**Search over strain along [1-100] under uniaxial stress for the lattice thermal conductivity at 300 K of SiC (P3m1)**

This search looks for the strain along [1-100] under uniaxial stress that gives SiC (P3m1) a lattice thermal conductivity at 300 K of 284.4 W/(m K), with a tolerance of 2.0 W/(m K). All runs use PBEsol in VASP 6.6.1. Runs are available only at -2, -1, 0, +1 and +2 %.

A first calculation at -2 % yields 318.1 W/(m K).
The starting setting lay at the limit of the range, and its value exceeded the target. All remaining candidates lay on one side of it. -1 % was tried next and gave 309.6 W/(m K).
A linear estimate from the last two results puts the target near +2.0 %. The closest setting is +2 %, which gives 268.5 W/(m K).
A linear estimate points to roughly +0.8 %, so the next run is at the nearest setting, +1 %. It gives 283.9 W/(m K).
After four runs, the setting +1 % gives 283.9 W/(m K), which meets the target of 284.4 W/(m K).